The task is to find the shear strain between [0001] and [1-100] at which GeSnTeSe (R3m) has a band gap of 0.30 eV, to within 0.01 eV. The band gap is calculated with PBE in the unnamed code. Calculations can only be carried out at the following settings: 0, +1.12, +2.25 and +3.38 %.

Starting at +2.25 %, we obtain 0.34 eV. This is too high, and a single run does not show which way to go, so a second run is made at +3.38 %. It gives 0.30 eV. That result is close enough to 0.30 eV, and the search stops after two runs.